At which thickness of a film with (110) faces does the band gap of BaSrO2 (P4/mmm) come to 1.83 eV? The tolerance is 0.02 eV. To answer this, I ran PBE calculations in VASP 6.6.1. The calculations can only be done at 5.4, 8.2, 10.9 and 13.6 Å.

The first run, at 13.6 Å, gives 1.96 eV. A value above the target at the end of the range leaves only one direction open. The run with 8.2 Å comes next and gives 1.84 eV. The result matches 1.83 eV within the tolerance. So the search stops after two runs.